# The minimum direct gap of Ga2SeS (P6_3mc) as the number of layers is varied

In this exercise we ask at which number of layers the minimum direct gap of Ga2SeS (P6_3mc) reaches 1.709 eV, within 0.060 eV. We answer the question with PBE calculations in VASP. The crystal structures used here had been relaxed beforehand with PBE+D3(BJ). Keep in mind that runs are available only at 1, 2, 3 and 4 layers, so the answer has to be one of these values.

As a starting point we take 4 layers, and the result is 1.146 eV.
Run one took an extreme setting and fell short. Settings on one side are all that is left. Trying 2 layers gives 1.732 eV.
Since the value now falls within the tolerance, no further runs are needed, and the search finishes after two runs.